Calculations with PBEsol in GPAW are used to find the share of Mo replaced by Nb at which the density of states near the Fermi level of TiMo7 (Cmmm) equals 0.558 states/eV per atom to within 0.008 states/eV per atom. Only 0, 3.57, 7.14 and 14.29 % are available as settings for the runs.

Run 1 at 3.57 %: 0.579 states/eV per atom. Too high. With one point the trend is unknown, so 14.29 % is tried next, giving 0.627 states/eV per atom. The value moved away from the target, so 0 %, on the opposite side, is run next. Result: 0.540 states/eV per atom. The search stops here without a result inside the tolerance. The target, 0.558 states/eV per atom, falls between the values from the neighbouring settings 0 % and 3.57 %. Setting 0 % gives the closest value, 0.540 states/eV per atom. By linear interpolation, the target would be reached at about 1.6 %.